The target was a maximum atomic spin moment of 1.38 μB, within 0.07 μB, among 11 crystals that contain zirconium. Calculations used PBE in VASP, one candidate at a time. Earlier calculations had already given the mean nearest-neighbour distance for every candidate. These values are shown in the table.

| candidate | structure | mean nearest-neighbour distance (Å) |
|---|---|---|
| Ba2ZrRuO6 | C2/m | 2.190 |
| Li2ZrNiO4 | C2/m | 2.058 |
| ZrMnO3 | R3c | 2.070 |
| ZrVN2 | Pmmn | 2.140 |
| BaSrZrRuO6 | Pmmm | 2.194 |
| Zr3AlCo8 | R3m | 2.522 |
| ZrCo6Ge6 | P6/mmm | 2.456 |
| ZrTiCoSi2 | I-4m2 | 2.484 |
| ZrNb2CrN4 | Cm | 2.158 |
| Zr2HfVS8 | C2/m | 2.473 |
| ZrTiCr2N4 | P4/mmm | 2.088 |

Among crystals that contain zirconium, a larger mean nearest-neighbour distance had mostly gone with a smaller maximum atomic spin moment in earlier results. The search used this as a guide, within crystals that contain zirconium only. The first candidate was ZrMnO3, with a calculated maximum atomic spin moment of 4.35 μB. Above target, so the search moved to a larger mean nearest-neighbour distance: Zr3AlCo8 (2.522 Å) gave 0.87 μB. From the last two points, a straight line gave about 2.456 Å for the mean nearest-neighbour distance at the target. ZrCo6Ge6, with 2.456 Å, was nearest among those left and gave 0.00 μB. The rule of thumb failed for ZrCo6Ge6, whose result lay further from the target. The mean nearest-neighbour distance was therefore not the whole story, and the search proceeded. Since the value fell short of the target, Ba2ZrRuO6 was chosen for its smaller mean nearest-neighbour distance of 2.190 Å. Its result was 1.38 μB. It matched 1.38 μB within the tolerance, which identified it as the crystal looked for. The search took four runs.